The task was to identify which of 9 crystals of space group P3m1 has a volume per atom of 21.196 Å³ within 0.200 Å³. The volume per atom was computed successively for individual candidates with r2SCAN+D3(BJ) in VASP. The known values of the mean atomic mass for the candidates are given in the following table.

```
candidate	mean atomic mass (u)
NbMo3Se3S5	64.8
HfSnSeS3	78.7
ZrWSeS3	75.0
Sc2AlB3N6	19.4
PtSnSe4	104.9
TaSnS4	71.3
TaWTe2Se2	129.7
Al2InBP4	37.9
Ga4Hg4Se7S	104.1
```

For crystals of space group P3m1, earlier results indicate that the volume per atom is mostly larger where the mean atomic mass is higher. The search made use of this relation.

We began with NbMo3Se3S5, for which the volume per atom is 19.163 Å³. Since the result is too low, HfSnSeS3, whose mean atomic mass is higher at 78.7 u, was calculated next, giving 23.420 Å³. Linear estimation from the two most recent results points to a mean atomic mass of about 71.4 u. Among the remaining crystals, TaSnS4, with 71.3 u, is closest and gave 21.316 Å³. As this value matches the target within the tolerance, the search ends with this crystal, after three runs in total.